Finding a wanted transverse speed of sound among crystals that contain niobium

Which of 10 crystals that contain niobium has a transverse speed of sound of 1.82 km/s, within 0.08 km/s? Each candidate is calculated in turn. The calculations use PET-OMat-S in UPET. Known values of the mean atomic mass for the candidates are these.

```
candidate            mean atomic mass (u)
NbMo2 (cubic Laves)                    95
HfTa6NbSi8 (Amm2)                      99
Hf2TaNbCN3 (P4mm)                      86
ZrHfNb2N4 (Pmm2)                       64
Nb2Co9W (R3m)                          75
TaNbN2 (Pmm2)                          75
Ta2NbAl9 (Fmmm)                        58
Nb2Mo2Se5S (Pm)                        80
NbWSi2Ge2 (Cmmm)                       80
TaNbAgMo3 (Cmm2)                      112
```

Earlier results for crystals that contain niobium show a trend. Those with a higher mean atomic mass mostly have a lower transverse speed of sound. This guides the choice. The rule applies only to crystals that contain niobium.

First candidate: ZrHfNb2N4. The calculation gives 3.94 km/s. This lies above the target. The search moves to a higher mean atomic mass. The candidate is HfTa6NbSi8 (99 u), and it gives 2.42 km/s. The result is above the target. So a crystal with a higher mean atomic mass comes next: TaNbAgMo3, at 112 u. It yields 1.83 km/s. It matches the target of 1.82 km/s. The search stops after three runs.